At what strain along [110] under uniaxial stress does the mean nearest-neighbour distance of Si2GeC (P-4m2) come to 2.0776 Å, within 0.0004 Å? Calculations with PBE in the unnamed code answer this. The runs are restricted to -2.4, -1.6, -0.8 and 0 %.

A first calculation at −0.8 % yields 2.0744 Å. With the current value too low, the search moves to 0 %, because stretching a crystal usually moves its atoms apart. This setting gives 2.0776 Å. The result matches the target of 2.0776 Å within the tolerance, so the search ends after two runs.